This section locates the pressure at which the calculated maximum zone-centre phonon frequency without LO shift of PdTe2 (CdI2 type) equals 191 cm⁻¹, within 1 cm⁻¹. All runs use r2SCAN in GPAW 26.7.0. Calculations are available only at 0, 2, 4, 6 and 8 GPa.

A first calculation at 0 GPa returns 178 cm⁻¹.

The first run used a setting at one end of the available range and gave a value below the target, so only settings on one side remain. The next run, at 4 GPa, gives 187 cm⁻¹.

From a straight line through the last two runs, the target lies near 5.8 GPa. Running at the nearest setting, 6 GPa, yields 191 cm⁻¹.

The search is complete after three runs, since this value matches the target within the tolerance.

All runs described above are listed below in the order performed.

| pressure (GPa) | max. phonon at Γ, no LO shift (cm⁻¹) |
|---|---|
| 0 | 178 |
| 4 | 187 |
| 6 | 191 |